Runs with PBE+D3(BJ) in GPAW determine at which biaxial strain in the (001) plane the minimum direct gap of WMo3S8 (Pmm2) comes to 1.482 eV, within 0.005 eV. Results can be obtained for 0, +0.8, +1.6 and +2.4 %, but not for intermediate or other settings.

A first run at 0 % gives 1.411 eV.
With the value of the first run too low at the extreme setting, the search can proceed in one direction only. It continues with +1.6 %, giving 1.479 eV.
This satisfies the target within tolerance, and the search ends.